A search among crystals of space group Cmcm for a given volume per atom

The task is to find, among 12 crystals of space group Cmcm, one with a volume per atom of 41.8 Å³ ± 1.0 Å³. Candidates are calculated one by one with PBE in Quantum ESPRESSO.

The mean atomic mass of each candidate is already known:

| candidate | mean atomic mass (u) |
|---|---|
| K2AgP | 54 |
| FeBi | 132 |
| NaHg | 112 |
| BaSi | 83 |
| CoSO4 | 26 |
| Ca3Mn2O7 | 29 |
| SrSi | 58 |
| Ba4BiAs | 139 |
| K4Sb3 | 75 |
| CaGe | 56 |
| SrLi2Nb2O7 | 33 |
| NaBF4 | 18 |

Earlier results for crystals of space group Cmcm show that a higher mean atomic mass mostly goes with a larger volume per atom. This guides the choice among the candidates.

1. SrSi goes first and gives 27.7 Å³.
2. The result lies below the target. Next is NaHg, with a higher mean atomic mass of 112 u. It gives 26.6 Å³.
3. NaHg moved the result the wrong way despite its mean atomic mass. The mean atomic mass does not decide everything. The search continues. As the value is too low, the next candidate should have a higher mean atomic mass. For Ba4BiAs, with 139 u, the calculation gives 42.5 Å³.

This crystal is the one sought. No further candidates need checking.